## A search for a target Young's modulus of SrO (rock salt) by adjusting the share of O replaced by Se

For SrO (rock salt), the share of O replaced by Se is varied until the Young's modulus reaches 92.2 GPa within 4.0 GPa, with each run calculated by PBEsol in VASP 6.6.1. At settings other than 0, 25, 50, 75 and 100 %, no runs could be done.

We start at 75 %, which gives 80.3 GPa. The value is too low. Since a single run does not show the direction, a second run follows at 25 %, giving 112.3 GPa.

From a straight line through the last two runs, the target should be reached near 56 %. The run at 50 %, the nearest available setting, gives 92.5 GPa. The result lies close enough to 92.2 GPa to count as a match, and the search stopped here.